**Finding the biaxial strain in the (0001) plane that gives Cd2TeSe (P3m1) a target volume per atom**

We search for the biaxial strain in the (0001) plane at which the volume per atom of Cd2TeSe (P3m1) reaches 33.6 Å³ within 0.1 Å³, computing each run with PBE in VASP. We restrict the calculations to the settings 0, +0.75, +1.5 and +2.25 %, since the setup admits no others.

We start at 0 % and obtain 33.0 Å³.
The current value is too low. Since stretching a crystal usually gives it more volume, the search moves to +0.75 %, which gives 33.3 Å³.
The last two runs define a line that meets the target at roughly +1.50 %. We take the nearest setting, +1.5 %, and get 33.6 Å³.
With this result inside the tolerance around the target of 33.6 Å³, the search concludes after three runs.